Using PBEsol in Quantum ESPRESSO, we calculate the maximum atomic spin moment of 12 crystals that contain silver one at a time until we find one at 3.2 μB, within 0.1 μB.

Below are the values of density of states near the Fermi level for all candidates, as obtained in earlier calculations.

```
candidate  structure  DOS within 0.2 eV of the Fermi level (states/eV per atom)
Fe2Co3Ag3       P4mm                                                        0.8
CoCu2Ag         Pmm2                                                        0.9
MnCoAg2O4      I-4m2                                                        0.8
Mn3Cu5Ag2     P4/mmm                                                        0.6
CoAg2Sn      Heusler                                                        1.2
AgRu            Cmmm                                                        1.3
Co2AgIr         Pmmm                                                        1.3
Ni2AgAu         P2/m                                                        1.1
CoCu2Ag         R-3m                                                        0.7
Cd2FeAgO4       P2/m                                                        0.3
CoCu3Ag         I4mm                                                        0.7
Ni2AgAu         Pmm2                                                        1.2
```

For crystals that contain silver, previous results suggest that the density of states near the Fermi level and the maximum atomic spin moment tend to move in opposite directions: a higher density of states near the Fermi level mostly means a smaller maximum atomic spin moment. The search makes use of this.

The first candidate is CoCu2Ag (R-3m), and its maximum atomic spin moment comes out as 1.7 μB. This falls short of the target. A candidate with a lower density of states near the Fermi level is needed, and Cd2FeAgO4, with a density of states near the Fermi level of 0.3 states/eV per atom, gives 3.3 μB. With this value inside the tolerance, the search is complete and this crystal is the answer.